# Finding the share of O replaced by N that gives WO3 (ReO3 type) a chosen lattice parameter a

The lattice parameter a of WO3 (ReO3 type) is to be brought to 3.8839 Å, within 0.0010 Å, by choosing the share of O replaced by N. PET-OMat-S calculations in UPET 0.3.1 are used. Runs can be made at 0, 4.17, 8.33 and 16.67 % only.

At 0 %, the first result is 3.8573 Å.

A result that is too low at an extreme setting leaves settings on one side only. The search therefore continued with 8.33 %. This run gave 3.8698 Å.

A linear estimate from the last two runs puts the target near 17.7 %. The closest setting is 16.67 %, which gives 3.8845 Å.

With 3.8845 Å at 16.67 %, the target is met. The search used three runs.